# Films that contain calcium and the search for a wanted ionisation energy

We look among 11 films that contain calcium for one whose ionisation energy equals 4.2 eV to within 0.1 eV. Each candidate in turn receives a PBEsol calculation in VASP.

The table below lists the mean nearest-neighbour distance for every candidate, taken from earlier calculations.

```
candidate	crystal structure	film	mean nearest-neighbour distance (Å)
CaSe(001)	rock salt	11.8 Å	2.9055
CaMg2Sb2(0001)	P-3m1	14.9 Å	2.8823
CaMg2Bi2(11-20)	P-3m1	7.1 Å	2.9446
CaMgSi(010)	Pnma	11.0 Å	2.7843
CaV2O6(110)	C2/m	6.8 Å	1.7515
SrCaTi2O6(100)	I-42m	5.4 Å	1.9463
CaMgC2N4(010)	C2/m	6.9 Å	1.4811
CaLiAlF6(11-20)	P312	7.5 Å	1.8240
CaAlCuSb2(11-20)	P3m1	4.4 Å	2.6599
BaCaF4(11-20)	R-3m	8.3 Å	2.3470
Ca2SnO4(010)	Pbam	4.8 Å	2.1019
```

The choice of the next candidate follows a trend seen in earlier results for films that contain calcium: a larger mean nearest-neighbour distance mostly comes with a lower ionisation energy.

For CaMgC2N4(010), our first candidate, the calculation yields 5.0 eV. This result is too high, so we turn to a crystal with a larger mean nearest-neighbour distance: CaLiAlF6(11-20), whose mean nearest-neighbour distance is 1.8240 Å. It gives 8.5 eV. The result for CaLiAlF6(11-20) moves away from the target, against the rule of thumb, so the mean nearest-neighbour distance is not all that counts. We continue the search. Since the result exceeds the target, the next candidate has a larger mean nearest-neighbour distance. We take CaMg2Bi2(11-20) (2.9446 Å) and find 4.3 eV. This crystal matches the target 4.2 eV and ends the search after three runs.